Finding the biaxial strain in the (100) plane that gives SiGeO4 (Cmmm) a chosen strain normal to the plane

At what biaxial strain in the (100) plane does the strain normal to the plane of SiGeO4 (Cmmm) come to 0.15 %, give or take 0.03 %? This search answers the question with PBE calculations run in SIESTA 5.4.2. Runs are available at -1, -0.5, +0.5 and +1 % and at no other settings.

The search opens with a run at +0.5 %, which gives -0.16 %.
The value obtained so far is too low. Since a crystal that is stretched in a plane usually gets thinner across it, the next run uses -0.5 %, which gives 0.17 %.
That is within the tolerance, and the search stops here, after two runs in total.